To find the pressure at which GeO2 (rutile) has a mean nearest-neighbour distance of 1.884 Å (within 0.001 Å), calculations were run with PBE+D3 using CP2K. Calculations exist at 0, 2.5, 5, 7.5 and 10 GPa. Settings in between were not run.

Starting at 0 GPa, the calculation gives 1.901 Å. The value so far is too high. Since pressure usually brings the atoms closer together, the next run uses 5 GPa, which gives 1.893 Å. A straight line through the last two runs reaches the target at about 10.6 GPa. The nearest available setting is 10 GPa, which gives 1.884 Å. The result is within the tolerance, so the search stops here.